This section searches for the biaxial strain in the (001) plane that gives AlGa3In2As6 (Cm) a strain normal to the plane of -1.122 %, within 0.100 %, using PET-OMAD-S in UPET. Runs are limited to -2.4, -1.2, +1.2 and +2.4 %, and no other setting can be chosen.

The search begins with a run at -2.4 %, which gives 1.219 %.
The next run uses +1.2 %. It was chosen because the value so far is too high and because a crystal that is stretched in a plane usually gets thinner across it. The result is -0.532 %.
Drawing a straight line through the last two results, we expect the target near +2.4 %. We run the closest available setting, +2.4 %, and get -1.061 %.
Since this is close enough to -1.122 %, within the tolerance, no further runs are needed. The search took three runs in total.